The task: find one of 13 bismuth-doped crystals whose maximum gap near the Fermi level is 0.551 eV, within 0.100 eV. We calculate candidates one by one with r2SCAN in the unnamed plane-wave code. The table below shows the distance to the site's neighbours for each candidate, taken from earlier calculations.

```
candidate    crystal structure                      defect  mean distance to neighbours (Å)
Si5GeN8                    I-4  Bi-doped, cell of 56 atoms                            2.164
SiSn6O8                  F-43m  Bi-doped, cell of 30 atoms                            2.169
CdGeAs2                  I-42d  Bi-doped, cell of 40 atoms                            2.762
CdCuAgSiSe4                I-4  Bi-doped, cell of 32 atoms                            2.854
In2Si2O7                  C2/m  Bi-doped, cell of 33 atoms                            2.369
InCdSbTe                   R3m  Bi-doped, cell of 28 atoms                            2.883
LaAlO3                    R-3c  Bi-doped, cell of 40 atoms                            2.228
RbGaSbH                   P3m1  Bi-doped, cell of 36 atoms                            2.761
SiGe                        Cm  Bi-doped, cell of 36 atoms                            2.700
MgSiO3                    C2/c  Bi-doped, cell of 40 atoms                            2.090
Pb4TeSe3                  Cmmm  Bi-doped, cell of 32 atoms                            3.170
Al2Ga4SbAs5                 Pm  Bi-doped, cell of 48 atoms                            2.648
GeSnO4                    Cmmm  Bi-doped, cell of 24 atoms                            2.168
```

Earlier data on bismuth-doped crystals show a trend. Those with a larger distance to the site's neighbours mostly have a smaller maximum gap near the Fermi level. We let this trend guide the search.

Candidate one is Bi-doped MgSiO3. The calculation gives 3.225 eV. Above the target. Next comes Bi-doped CdCuAgSiSe4, with a larger distance to the site's neighbours of 2.854 Å. It gives 0.269 eV. The linear estimate gives a distance to the site's neighbours of about 2.781 Å. Of the crystals left, Bi-doped CdGeAs2 lies nearest, at 2.762 Å. We get 0.203 eV. Here the guide does not hold. Bi-doped CdGeAs2 moves away from the target, so the distance to the site's neighbours is not the whole story. We go on. We need a higher value, so we move to a smaller distance to the site's neighbours. Bi-doped SiGe has 2.700 Å and gives 0.590 eV. This is within the tolerance of the target, and the search stops after four runs.